This search seeks the pressure at which the change in volume per atom of ScInN2 (P3m1) equals -4.7 % within 0.5 %, computed with MACE-MPA-0 in MACE. Calculations are available only at 3, 6, 9 and 12 GPa.

At 9 GPa, the result is -11.6 %. Too low, but the trend is not yet known. A second run at 6 GPa yields -4.9 %. This is within tolerance, and the search ends.